**Looking through crystals of space group Imm2 for a set value of formation energy**

This search goes through 10 crystals of space group Imm2 one at a time, calculating the formation energy with SevenNet-0 in SevenNet 0.13.0, until one reaches -2.7284 eV/atom within 0.1000 eV/atom.

Values of volume per atom already calculated for the candidates:

| candidate | volume per atom (Å³) |
|---|---|
| AlBi3O6 | 14.8 |
| BaZrAl2O6 | 11.2 |
| Si4Ge5Pb | 24.0 |
| GaIn2As2N | 22.5 |
| HfTaSnO6 | 11.4 |
| Al3PN2 | 13.2 |
| ZrHfW2Mo2 | 18.5 |
| CaTi2PbO6 | 12.1 |
| Al2Ga3Sb5 | 30.2 |
| GeBi2Te3S | 32.8 |

Among crystals of space group Imm2, a larger volume per atom has mostly gone with a higher formation energy in earlier results. The search uses this as a guide.

Starting with ZrHfW2Mo2: -0.2698 eV/atom. That is too high, so a crystal with a smaller volume per atom is next: BaZrAl2O6, whose volume per atom is 11.2 Å³. It gives -2.9329 eV/atom. Linear estimate from the last two results: a volume per atom of about 11.8 Å³. The closest remaining candidate is CaTi2PbO6, at 12.1 Å³, which gives -2.7395 eV/atom. This crystal meets the target of -2.7284 eV/atom, so no further candidates need checking.